Finding the biaxial strain in the (110) plane that gives SnTe (rock salt) a target density

We ask at which biaxial strain in the (110) plane the density of SnTe (rock salt) reaches 6.44 g/cm³, within 0.02 g/cm³. We answer this with PET-MAD-S 1.6 calculations in UPET 0.3.1. Calculations are available only at -2, -1, 0, +1 and +2 %.

We begin with 0 %, which gives 6.27 g/cm³.

The result to date is too low. The next step follows from the fact that stretching a crystal usually lowers its density. Setting -1 % gives 6.35 g/cm³.

Fitting a straight line to the last two points gives roughly -2.1 %. The nearest setting we can use is -2 %. It returns 6.43 g/cm³.

It matches 6.44 g/cm³ within the tolerance. The search ends after three runs.

The full sequence of runs is summarized below.

| strain (%) | density (g/cm³) |
|---|---|
| 0 | 6.27 |
| -1 | 6.35 |
| -2 | 6.43 |